Searching films with (110) faces for a target ionisation energy

This search goes through 12 films with (110) faces looking for an ionisation energy of 2.93 eV, within 0.20 eV. We run r2SCAN in the unnamed plane-wave code on one candidate at a time. Here is the band gap of every candidate, as found in earlier calculations.

| candidate | crystal structure | film | band gap (eV) |
|---|---|---|---|
| InAs(110) | zinc blende | 13.1 Å | 0.88 |
| V2Cd2O7(110) | C2/m | 5.5 Å | 3.06 |
| NbN(110) | I4_1md | 5.1 Å | 0.26 |
| Sc3In2N5(110) | C2/m | 9.1 Å | 1.00 |
| ScAlN2(110) | P4/mmm | 15.0 Å | 1.53 |
| NaLuSeS(110) | I4_1md | 11.9 Å | 2.53 |
| Ba2YNbO6(110) | Fm-3m | 9.0 Å | 2.74 |
| SnSiO4(110) | C222_1 | 10.2 Å | 3.21 |
| MgVO3(110) | Cmcm | 18.6 Å | 1.36 |
| MgO(110) | rock salt | 19.3 Å | 2.76 |
| MgZnTe2(110) | I-42d | 6.7 Å | 2.35 |
| TiS2(110) | Pca2_1 | 12.7 Å | 0.76 |

Earlier results for films with (110) faces show that those with a larger band gap mostly have a higher ionisation energy. We use this to guide the choice.

First up is TiS2(110), with an ionisation energy of 5.70 eV. To bring the value down to the target, we chose a crystal with a smaller band gap, namely NbN(110) at 0.26 eV. The result is 2.96 eV. That matches the target of 2.93 eV, so this crystal is our answer and the search is done.